# Which biaxial strain in the (001) plane gives Si3Ge2C3 (Cmm2) the volume per atom we want

So for Si3Ge2C3 (Cmm2), we're looking for the biaxial strain in the (001) plane where the volume per atom comes out at 13.076 Å³, within 0.030 Å³. The runs are PET-MAD-S 1.6, done in UPET. Runs are possible at -1.5, -0.75, 0, +0.75 and +1.5 %. That's the full list.

The first run is at 0 %, and it gives 13.327 Å³. The last value was too high. We know stretching a crystal usually gives it more volume. That tells us the side to search. -0.75 % is next, and it gives 13.202 Å³. A linear estimate from the last two runs says about -1.51 %. Closest available is -1.5 %. It gives 13.073 Å³. This one is within the tolerance. So we are finished. It took three runs.